# Screening crystals that contain silicon for a chosen bulk modulus

This part of the report searches 13 crystals that contain silicon for one with a bulk modulus of 52 GPa, within 6 GPa, and the bulk modulus of each candidate is calculated in turn with optB88-vdW in VASP.

The following table summarises the volume per atom of each candidate as known from earlier calculations.

| candidate | structure | volume per atom (Å³) |
|---|---|---|
| HfPtSi | half-Heusler | 18.9 |
| TaNiSi | half-Heusler | 15.2 |
| TiPtSi | half-Heusler | 17.1 |
| MnAlCoSi | F-43m | 11.2 |
| SiGe | zinc blende | 21.9 |
| ZrPtSi | half-Heusler | 19.3 |
| SiSn | wurtzite | 28.1 |
| SiGe | wurtzite | 21.8 |
| SiC | wurtzite | 10.5 |
| NbNiSi | half-Heusler | 15.2 |
| CoSi2 | fluorite | 12.9 |
| Si3Sn5 | P-43m | 30.1 |
| WSiGe | I4mm | 14.8 |

For crystals that contain silicon, earlier results indicate that a larger volume per atom usually goes together with a lower bulk modulus. This helped in deciding which candidate to try. I started with WSiGe, and its bulk modulus comes out as 186 GPa. The result is too high, which points to a larger volume per atom. The next candidate is therefore Si3Sn5, with a volume per atom of 30.1 Å³, and it gives 49 GPa. This is close enough to the target of 52 GPa, so this crystal is the one that was sought, found after two runs.